For ZnAg2SnS4 (I-4), we look for the pressure that brings the band gap to 1.82 eV, within 0.01 eV. Each setting is calculated with HSE06, using the unnamed plane-wave code. The available settings are 0, 2, 4 and 8 GPa. Runs at other values are not possible.

Starting at 0 GPa, the value comes out as 1.69 eV. Next run: 4 GPa, which gives 1.76 eV. It was chosen because the first run used a setting at one end of the range and gave too low a value, so all remaining candidates lie on one side. A straight line through the last two runs reaches the target at about 7.4 GPa. The nearest available setting is 8 GPa, which gives 1.82 eV. The result falls within the tolerance. No further runs are needed.

For reference, here are the runs described above, listed in the order they were done.

\begin{tabular}{lr}
\hline
pressure (GPa) & band gap (eV) \\
\hline
0 & 1.69 \\
4 & 1.76 \\
8 & 1.82 \\
\hline
\end{tabular}